The task is to find the biaxial strain in the (001) plane at which AlFe7 (I4/mmm) has a magnetocrystalline anisotropy per volume of -1.107 MJ/m³, give or take 0.050 MJ/m³. We use LDA in the unnamed code and try one setting after another. Only 0, +1.2, +2.4 and +3.6 % are available as settings for the runs, and any answer must be chosen from among them.

We begin with a first run at 0 %, which gives -0.158 MJ/m³. Since the first run sat at the edge of the available settings and its value was too high, all remaining candidates lie on one side. Of these, +1.2 % comes next, and it gives -0.509 MJ/m³.

Using a straight line through the last two points, we estimate that the target lies at about +3.2 %. The run at +3.6 %, the nearest available setting, yields -1.105 MJ/m³. That result is close enough to the target, -1.107 MJ/m³, and the search ends after three runs.